Tuning the volume per atom of GaBPN (P-6m2) through the biaxial strain in the (0001) plane

The volume per atom of GaBPN (P-6m2) should come to 15.199 Å³, within 0.020 Å³. The question is which biaxial strain in the (0001) plane achieves this, and LDA calculations in CP2K settle it. The calculations could be run only at -1, -0.5, 0, +0.5 and +1 %.

At 0 %, the first calculation yields 15.328 Å³. The value stands too high at this point. Because stretching a crystal usually gives it more volume, the right move is clear. The search goes to −1 %. There it finds 15.081 Å³. A linear estimate from the last two runs puts the target near −0.52 %. We run at −0.5 %, the nearest setting. The result is 15.208 Å³. The value at −0.5 % is 15.208 Å³, close enough to 15.199 Å³. The whole search needed three runs.